At which biaxial strain in the (001) plane does the volume per atom of NiPdGe2 (P2_1/c) reach 15.068 Å³, within 0.030 Å³? Calculations with PBE in Quantum ESPRESSO answer the question. Calculations are available only at -1.5, 0, +1.5 and +3 %.

The calculation at 0 %, the first in the series, gives 15.263 Å³.

The value found up to this point is too high. Stretching a crystal usually gives it more volume, so the search moves to -1.5 %, where the result is 15.078 Å³.

The result is within the tolerance, and with that the search is complete after two runs.